The goal is a band gap of 0.661 eV, within 0.010 eV, for Ti2Pt2SiGe (P-4m2), and the setting we vary is the strain along [100] under uniaxial stress. All runs use PBEsol in FLEUR MaX-R8.1. The calculations can only be carried out at -3.6, -2.4, -1.2 and 0 %, so the answer has to come from among these settings.

A first run at 0 % comes out at 0.872 eV.

Since the extreme setting we began with gave a value that was too high, the search could only proceed in one direction. Running -2.4 % next gave 0.741 eV.

Fitting a straight line through the two most recent results gives about -3.9 %, and the nearest setting, -3.6 %, yields 0.658 eV.

The result is within the tolerance, which completes the search after three runs.